Among 11 crystals that contain nickel, I looked for one with a Young's modulus of 150.69 GPa, within 2.00 GPa. I calculated the Young's modulus with EAM in LAMMPS, one candidate at a time. For reference, this table shows the volume per atom of each candidate from earlier calculations.

| candidate | structure | volume per atom (Å³) |
|---|---|---|
| Co3Ni4Ag | P2/m | 11.92 |
| Co2Ni2CuPd3 | Pmm2 | 12.74 |
| Fe2CoNi4Pd | C2/m | 11.73 |
| Ni3CuPt2 | P2/m | 11.94 |
| Al8Co3Ni | Pm-3m | 14.87 |
| Fe2NiPd5 | I4/mmm | 13.69 |
| FeCo2Ni4Au | Pmm2 | 11.77 |
| Fe3Ni3Pt2 | P4mm | 11.64 |
| Ni3Cu4 | I4/mmm | 11.55 |
| Co5Ni2Cu | P3m1 | 11.18 |
| NiAg3 | Cmmm | 15.86 |

Earlier results show that, among crystals that contain nickel, a larger volume per atom mostly goes with a lower Young's modulus. This guided which candidate I tried next.

The first candidate was Co3Ni4Ag. Its Young's modulus came out as 144.53 GPa.

The value lies below the target, so I went on to Ni3Cu4, whose volume per atom is smaller (11.55 Å³). It gave 163.00 GPa.

A linear estimate from the last two results points to a volume per atom of about 11.80 Å³. Among those left, FeCo2Ni4Au with 11.77 Å³ comes closest, and its result was 150.58 GPa.

FeCo2Ni4Au gives 150.58 GPa, close enough to 150.69 GPa. In total I needed three runs.